The volume per atom of Si2PbC3 (P3m1) as a function of pressure

The aim was to find the pressure at which Si2PbC3 (P3m1) has a volume per atom of 12.291 Å³, to within 0.020 Å³, using PBEsol calculations in VASP 6.6.1. Calculations are available only at 0, 1.5, 3 and 6 GPa, so the answer is limited to these settings.

The first run, at 0 GPa, gives 12.706 Å³. The value so far is too high, and since pressure lowers the volume per atom, the next run moved to 3 GPa, which gave 12.488 Å³. A linear estimate from the last two runs points to about 5.7 GPa. We used 6 GPa, as near to this as possible, and found 12.287 Å³. The target, 12.291 Å³, is thus reached within the tolerance after three runs, and the search ends.

A complete list of these runs, in the order in which they were made, is given in the table that follows.

```
pressure (GPa)  volume per atom (Å³)
0                             12.706
3                             12.488
6                             12.287
```